The task is to find the biaxial strain in the (001) plane at which the mean nearest-neighbour distance of K2Na3Ag3Se4 (Cm) reaches 2.7829 Å, within 0.0020 Å, using PBE calculations in VASP 6.6.1. Runs are possible at -2, -1, 0, +1 and +2 % only, so the answer has to be one of these settings.

The search begins at -2 %, with a result of 2.7570 Å. The value so far is too low. Since stretching a crystal usually moves its atoms apart, the next setting is 0 %, which gives 2.7740 Å. A straight line through the last two runs reaches the target at about +1.0 %. The nearest available setting is +1 %, which gives 2.7829 Å. With 2.7829 Å at +1 %, the target is met after three runs.